Finding a target minimum direct gap among crystals that contain zinc

The question was which of 11 crystals that contain zinc had a minimum direct gap of 0.9 eV, within 0.1 eV. We calculated the minimum direct gap one candidate at a time, with HSE06@PBE in GPAW. Before these calculations, the structures were relaxed with PBE.

For each candidate, the mean atomic mass was known in advance. The table gives it.

| candidate | structure | mean atomic mass (u) |
|---|---|---|
| ZnHgPb6Te8 | P2/m | 158.12 |
| Mg3Zn4CdSe8 | Pm | 67.41 |
| RbZnF3 | cubic perovskite | 41.57 |
| Zn2CdS3 | Imm2 | 56.56 |
| LaZnPO | P4/nmm | 62.82 |
| Zn4CdSe4S | Imm2 | 72.19 |
| MgZnO2 | Cmmm | 30.42 |
| MgZnCl4 | I4_1/amd | 38.58 |
| MgZn3Cd2O6 | C222 | 45.10 |
| ZnSnO2 | I4mm | 54.02 |
| LiZnF3 | cubic perovskite | 25.86 |

The choice followed earlier results for crystals that contain zinc. In these, the minimum direct gap was mostly smaller where the mean atomic mass was higher.

A first calculation on Zn2CdS3 gave a minimum direct gap of 2.6 eV. Too high. The next candidate needed a higher mean atomic mass. Zn4CdSe4S had 72.19 u and gave 2.0 eV. The result was above the target. We chose ZnHgPb6Te8, whose mean atomic mass was higher at 158.12 u. It gave 0.9 eV. That was within the tolerance, so this crystal was the one sought. No more crystals were tried.